Calculations in UPET with PET-MAD-S 1.6 are used here. They should find the strain along [0001] under uniaxial stress at which HfTi3N4 (R-3m) reaches a mean nearest-neighbour distance of 2.1511 Å, within 0.0004 Å. For this search, the available settings are -1, 0, +1 and +2 %. Values in between cannot be calculated.

Run one is at -1 %. It yields 2.1452 Å. We know that stretching a crystal usually moves its atoms apart. The current value is too low. This points to +1 % as the next setting. The result is 2.1509 Å. Close enough. The target of 2.1511 Å is reached, and the search ends after two runs.